## Setting the density of Mg3Si2GeP6 (P31m) by adjusting the share of Mg replaced by Zn

The question here is at which share of Mg replaced by Zn the density of Mg3Si2GeP6 (P31m) reaches 3.23 g/cm³, to within 0.06 g/cm³. We answer it with PBEsol calculations in VASP 6.6.1. Any answer must be taken from the settings that can actually be run, which are 0, 33.3, 66.7 and 100 %.

At 100 %, the first value obtained is 3.68 g/cm³. The first setting tried sits at the edge of the range, and the result was too high. Only settings on one side are left to try. 66.7 % comes next and yields 3.25 g/cm³. That is within the tolerance, and the search is complete.